### Determination of the biaxial strain in the (0001) plane that yields a prescribed minimum direct gap in BN (P6_3/mmc)

The aim is a minimum direct gap of 4.347 eV for BN (P6_3/mmc), with a tolerance of 0.030 eV. The required biaxial strain in the (0001) plane is located by a series of r2SCAN+rVV10 calculations in VASP. The settings considered here are restricted to -4.5, -3, -1.5 and 0 %.

At -1.5 %, a value of 4.273 eV is obtained.

The value is too low. To determine which way the setting should be changed, a further run is performed at -4.5 %, which gives 4.524 eV.

From a straight line through the two most recent results, the target is expected at about -2.4 %. The run is made at -3 %, the nearest available setting, and gives 4.399 eV.

The target of 4.347 eV lies between the results for the neighbouring settings -3 % and -1.5 %, but neither result falls within the tolerance. The closest is -3 %, with 4.399 eV. Linear interpolation between the two results places the target at about -2.4 %.